Among 8 single layers, one with an ionisation energy within 0.080 eV of 6.374 eV is sought. Calculations are performed with LAK in VASP 6.6.1 for a single candidate at a time. Earlier calculations provide the band gap for every candidate, as given in the following table.

| candidate | band gap (eV) |
|---|---|
| Pt2SnSe4S2 | 2.05 |
| Sb2Te3 | 0.86 |
| W3MoO8 | 1.31 |
| BiI3 | 2.93 |
| BiBr3 | 3.48 |
| BiCl3 | 3.93 |
| Pt2SnTe2Se2S2 | 1.59 |
| LiBr | 6.24 |

Earlier results for single layers show that those with a larger band gap mostly have a higher ionisation energy. This guides the choice of candidates.

The first calculation, for BiI3, gives 6.832 eV. As the result exceeds the target, the next candidate should have a smaller band gap. Pt2SnSe4S2, at 2.05 eV, is chosen and yields 6.359 eV. This crystal therefore meets the target of 6.374 eV, and the search concludes after two runs.